Which of the films with (11-20) faces has the wanted electron affinity

Among 9 films with (11-20) faces, we look for one with an electron affinity within 0.05 eV of 2.74 eV. Calculations with AM05 in SIESTA are run for one candidate at a time. The crystal structures were relaxed beforehand with PBE. The table below lists the band gap of every candidate, taken from earlier calculations.

```
candidate          crystal structure              film  band gap (eV)
GaInP2(11-20)                   P3m1             8.1 Å          1.720
GaSe(11-20)                NiAs type             7.7 Å          0.784
Al2In3P5(11-20)                  R3m             6.1 Å          0.676
AlInAs2(11-20)                   R3m             6.3 Å          0.512
Al2BiAs(11-20)                  P3m1            12.8 Å          0.659
AlGa2InAs4(11-20)                R3m             4.1 Å          1.831
Si2GeSn(11-20)                  P3m1   4.1 Å, H-capped          2.578
Si(11-20)                        R-3  16.5 Å, H-capped          0.238
Al2InSb3(11-20)                 P3m1             4.5 Å          1.431
```

Among films with (11-20) faces, a larger band gap mostly goes with a smaller electron affinity, according to earlier results. We use this to choose the next candidate.

Our first choice is Al2In3P5(11-20), and its electron affinity is 4.61 eV.

Too high. A larger band gap should help, so the next candidate is Si2GeSn(11-20), with a band gap of 2.578 eV. It gives 2.73 eV.

No further crystals need to be checked, since this one is within the tolerance of the target.